From 11 crystals that contain selenium, a crystal is to be identified whose density is 6.2 g/cm³, within 0.1 g/cm³. The density is obtained one candidate at a time from optB88-vdW calculations in VASP.

The mean atomic mass is known for every candidate and is given in the following table.

```
candidate	structure	mean atomic mass (u)
BiSeS	C2/m	107
Al2TeSe	R3m	65
ZrSe2	CdI2 type	83
GaAuSe2	P3m1	106
ZrSe2	R-3m	83
AlWSe4	Cmmm	88
CoNiSe3	R-3	71
Pb2SeS	P4/mmm	131
GeBiSbSe4	I-4m2	103
TaInSe4	P-6m2	102
Hf2SeS3	P3m1	89
```

Among crystals that contain selenium, a higher mean atomic mass has in earlier results mostly gone with a higher density, and the search is guided accordingly.

The first candidate is BiSeS, whose density comes out as 6.7 g/cm³. The value is too high. Taking GeBiSbSe4 next, whose mean atomic mass is 103 u and thus lower, gives 6.2 g/cm³. As this agrees with the target value of 6.2 g/cm³ within the tolerance, this crystal is the one sought.